Which of 12 crystals of two elements has an isotopically pure lattice thermal conductivity at 300 K of 82.7 W/(m K), within 3.0 W/(m K)? We calculate the isotopically pure lattice thermal conductivity at 300 K for one candidate at a time with PET-OMAD-S in UPET. From earlier calculations, the transverse speed of sound of each candidate is already known, and the table below lists these values.

| candidate | structure | transverse speed of sound (km/s) |
|---|---|---|
| CaSe | rock salt | 2.874 |
| RuP2 | Pnnm | 4.279 |
| NaF | rock salt | 3.356 |
| AlN | R3m | 5.969 |
| CaS | rock salt | 3.870 |
| TiO2 | P2_1/c | 4.638 |
| SiO2 | rutile | 6.935 |
| CdF2 | fluorite | 2.111 |
| GaAs | Pa-3 | 2.571 |
| MgTe2 | Pa-3 | 2.098 |
| GeSe | R3m | 2.149 |
| SiSe2 | I-42d | 1.923 |

Among crystals of two elements, a higher transverse speed of sound has mostly gone together with a higher isotopically pure lattice thermal conductivity at 300 K in earlier results. This helps us decide which candidate to try.

We start with SiSe2, which gives 3.4 W/(m K). Too low, so we move to a higher transverse speed of sound and try RuP2 (4.279 km/s). Its result is 40.7 W/(m K). From the last two results, a straight line reaches the target at a transverse speed of sound of about 6.932 km/s. We take SiO2 (6.935 km/s), the nearest remaining candidate, and get 82.5 W/(m K). The value agrees with the target within the tolerance, and the search is complete after three runs.